## Search over share of Sc replaced by Ti for a chosen distance to the site's neighbours of ScAl3 (Cu3Au type)

Question: at which share of Sc replaced by Ti does the distance to the site's neighbours of ScAl3 (Cu3Au type) reach 2.8591 Å, within 0.0010 Å? Answered with PET-OMat-S calculations in UPET 0.3.1. The available settings are 0, 6.25, 12.5 and 25 %, and no runs can be made at other values.

First run at 25 %: 2.8556 Å.

First run at an extreme setting: the value is too low. All remaining settings lie on one side of it. Next is 12.5 %, with a result of 2.8586 Å.

This meets the target within the tolerance, and no further runs are needed.